## Selection of crystals of space group Pm with a given effective electron mass

Among 11 crystals of space group Pm, a crystal with an effective electron mass within 0.010 mₑ of 0.211 mₑ is sought. Each candidate is calculated in turn with PBE, using Quantum ESPRESSO 7.5.

The band gap of each candidate, known from earlier calculations, is listed below.

\begin{tabular}{lr}
\hline
candidate & band gap (eV) \\
\hline
Al4GaInB2P8 & 0.70 \\
Al8As7P & 1.40 \\
Si2GeN4 & 3.52 \\
Hg5PbS6 & 0.31 \\
Rb3KCl2F2 & 4.65 \\
Y2AlGaIn2N6 & 1.24 \\
ZrGe3O8 & 2.88 \\
Zn3Cd3Te2Se2S2 & 0.49 \\
KNaH2S2 & 2.88 \\
Al2AsP & 1.33 \\
MgZn2CdSn2O8 & 0.97 \\
\hline
\end{tabular}

Among crystals of space group Pm, a larger band gap has mostly gone with a larger effective electron mass in earlier results, and the search uses this as a guide.

The search begins with Al8As7P. Its effective electron mass is 0.321 mₑ. The value is too high, so we turn to Hg5PbS6, whose band gap is smaller at 0.31 eV. Its result is 0.218 mₑ. This result lies within the tolerance, so this crystal is the one looked for.